### Determination of the pressure at which KFe2S6 (Fd-3m) attains a specified net spin moment per atom

Calculations with PBE in GPAW with local orbitals are used to establish the pressure that gives KFe2S6 (Fd-3m) a net spin moment per atom of 0.32 μB, to within 0.01 μB. Only the settings 0, 2, 4 and 8 GPa can be used for runs.

At 0 GPa, a value of 0.45 μB is obtained. The first run was made at an extreme of the available settings, and the value obtained was too high. Only the settings on one side therefore remain, and 2 GPa is taken next. It gives 0.42 μB. The last two runs, joined by a straight line, put the target at roughly 8.7 GPa. The run is made at 8 GPa, the nearest available setting, and gives 0.32 μB. The result agrees with the target, 0.32 μB, to within the tolerance. The search is therefore stopped.